The target is an ionisation energy of 5.309 eV, with a tolerance of 0.030 eV, among 10 films that contain carbon. Each candidate is calculated separately with PBEsol in CP2K 2026.2. The band gap of each candidate is already known from earlier calculations:

```
candidate               crystal structure                    film  band gap (eV)
Al2TeC(11-20)                         R3m                  12.7 Å           0.31
SrC2(110)                          I4/mmm                   5.8 Å           1.75
LaCN2Cl(010)                       P2_1/m                   6.0 Å           2.96
CsCSN(100)                           Pnma                   8.2 Å           4.12
Rb3Sr3Se2C3O7F3(11-20)                  –  8 Å, Se at the surface           2.74
Si2GeC(100)                        Pmn2_1                   8.5 Å           0.31
Rb3Sr3C3S2O7F3(11-20)                   –   8 Å, S at the surface           3.16
BC2N(110)                          P222_1                   7.7 Å           0.63
RbSrCO3F(11-20)                         –   8 Å, O at the surface           3.63
SiC(110)                      zinc blende         7.7 Å, H-capped           1.97
```

In earlier results for films that contain carbon, the band gap and the ionisation energy mostly rise together. A larger band gap therefore points to a higher ionisation energy, and that guides the choice. Starting with Al2TeC(11-20), the calculated ionisation energy is 4.430 eV. Since the value falls short, a candidate with a larger band gap comes next. That is RbSrCO3F(11-20) (3.63 eV), which gives 5.335 eV. That is within the tolerance, so this crystal is the one being looked for.